This brief records a search for the strain along [0001] under uniaxial stress that brings the volume per atom of Si6Ge9Sn (P3m1) to 23.88 Å³, to within 0.01 Å³, using GFN1-xTB as implemented in tblite 0.8.0. The runs were restricted to -0.5, 0, +0.5 and +1 %, and no other settings can be evaluated.

The run at 0 % returns 23.75 Å³. At this stage the result is too low. It is known that stretching a crystal usually gives it more volume. The search therefore moves to +1 %, where the value is 23.88 Å³. The value is sufficiently close to the target of 23.88 Å³, and the search is complete after two runs.